The question is at which biaxial strain in the (001) plane the mean nearest-neighbour distance of ZrTiNb4N6 (C2) comes to 2.163 Å, within 0.001 Å. It was answered by calculations with r2SCAN using VASP. Calculations can be performed only at the following settings: -0.8, 0, +0.8 and +1.6 %.

The search was begun at 0 %, where 2.158 Å was obtained.

The result up to this point was too low. This, together with the fact that stretching a crystal usually moves its atoms apart, led to +0.8 % being calculated next, and 2.163 Å was obtained.

This lies within the tolerance, and the search was ended after two runs.